# Progress on matching a set density among crystals that contain gallium

We have been working through 11 crystals that contain gallium to find one with a density of 5.2 g/cm³, within 0.1 g/cm³, by calculating the density of each candidate in turn with PET-OMat-S in UPET.

The following table lists the candidates together with their mean atomic mass, known in advance.

| candidate | structure | mean atomic mass (u) |
|---|---|---|
| Al5GaIn2 | Fmmm | 54 |
| Ga3PN2 | P3m1 | 45 |
| AlGa3PN3 | Cm | 39 |
| AlGa5As3P3 | Cm | 58 |
| GaAuAsP | Pmm2 | 93 |
| AlGaIn2N4 | Fmm2 | 48 |
| AlGaBiSb | P3m1 | 107 |
| Ga3In2As5 | R3m | 81 |
| ScZr5GaTe2 | Amm2 | 92 |
| Ga2Se2S | Imm2 | 66 |
| Ga8Pb3 | Immm | 107 |

Within crystals that contain gallium, earlier results show the mean atomic mass and the density rising together for the most part, with a higher mean atomic mass mostly meaning a higher density, and this informed the order of the search. The search opened with AlGa5As3P3, which gave 4.3 g/cm³. As that fell short of the target, Ga2Se2S followed, a crystal with a higher mean atomic mass (66 u), and it gave 4.3 g/cm³. With the value below the target, we moved to Ga3In2As5, whose mean atomic mass of 81 u is higher, and found 5.2 g/cm³. This is the crystal that was sought, so the search ended here after three runs.